I want to find the pressure at which TiAl2Ag (P4/mmm) has a maximum zone-centre phonon frequency without LO shift of 339.23 cm⁻¹, within 1.00 cm⁻¹. For this I use PBE in GPAW. The runs I have available cover 0, 1.5, 3, 4.5 and 6 GPa and nothing in between.

I begin at 0 GPa, which gives 323.47 cm⁻¹. My first run used a setting at one end of the range, and the value came out too low. That leaves settings on one side only, so I try 1.5 GPa next, which gives 331.43 cm⁻¹. A straight line through the last two runs reaches the target at about 3.0 GPa. The nearest setting available is 3 GPa, which gives 339.02 cm⁻¹. That is within the tolerance, so I stop here.